Goal: a bulk modulus of 138.88 GPa, with a tolerance of 10.00 GPa. Candidates: 16 crystals of two elements. Method: LDA in Quantum ESPRESSO, one crystal per run. Candidates and their volume per atom, from earlier calculations:

\begin{tabular}{lr}
\hline
candidate & volume per atom (Å³) \\
\hline
NiSi2 (fluorite) & 12.7 \\
NiGe2 (fluorite) & 14.8 \\
SiGe (NiAs type) & 17.3 \\
HfN (rock salt) & 11.1 \\
CrN (rock salt) & 8.0 \\
FeSi (CsCl type) & 9.9 \\
LaP (rock salt) & 26.2 \\
TaP (I4\_1md) & 15.2 \\
AgCl (rock salt) & 19.1 \\
InP (zinc blende) & 24.7 \\
RuSi (CsCl type) & 12.1 \\
VW (CsCl type) & 13.8 \\
K2Te (antifluorite) & 41.5 \\
ZnTe (zinc blende) & 27.0 \\
BN (P-6m2) & 8.6 \\
InSb (zinc blende) & 33.5 \\
\hline
\end{tabular}

For crystals of two elements, a larger volume per atom has mostly come with a lower bulk modulus in earlier results, and the choice uses this.

Starting with RuSi gives 289.57 GPa.

Above target, so InP is chosen for its larger volume per atom of 24.7 Å³. It yields 72.69 GPa.

Joining the last two results by a straight line points to a volume per atom of roughly 20.9 Å³. AgCl lies nearest with 19.1 Å³ and yields 70.01 GPa.

Against the tendency, AgCl landed further from the target. Clearly volume per atom alone does not decide. To bring the value up, the next candidate has a smaller volume per atom: NiSi2 (12.7 Å³). It returns 166.00 GPa.

The last two points suggest, on a straight line, a volume per atom of about 14.5 Å³. With 14.8 Å³, NiGe2 is the closest remaining choice, giving 133.76 GPa.

This is the crystal that was looked for.